Task: find the thickness of a film with (10-10) faces at which the band gap of CdTe (wurtzite) reaches 1.841 eV, within 0.030 eV. Calculations with RPBE+D3 in VASP 6.6.1. Relaxation was done separately, with PBEsol. Runs are available only at 4, 7.9, 11.9 and 15.9 Å.

Start at 11.9 Å. Result: 1.389 eV. Low by more than the tolerance. Second point at 7.9 Å: 1.522 eV. Right direction, not far enough. Next at 4 Å: 1.835 eV. The result is close enough to 1.841 eV. Search ends.